Finding the strain along [11-20] under uniaxial stress that gives BeO (wurtzite) a chosen minimum direct gap

Our target is a minimum direct gap of 7.59 eV for BeO (wurtzite), with a tolerance of 0.02 eV. The setting we vary is the strain along [11-20] under uniaxial stress, and each run uses PBE in FLEUR. Before these calculations, the structures had been relaxed with PBEsol. Runs are limited to 0, +1, +2 and +3 %, and no other setting can be chosen.

A first run at 0 % yields 7.64 eV.

The first run used the setting at one end of the available range, and its result was too high. That leaves only the settings on one side, so the workflow moves on to +1 %, which gives 7.56 eV. The workflow stops here and reports that no setting reaches the target. The target of 7.59 eV lies between the results of the adjacent settings 0 % and +1 %, and neither is within the tolerance. Of the two, +1 % is closer, giving 7.56 eV. A linear estimate between them suggests about +0.6 %.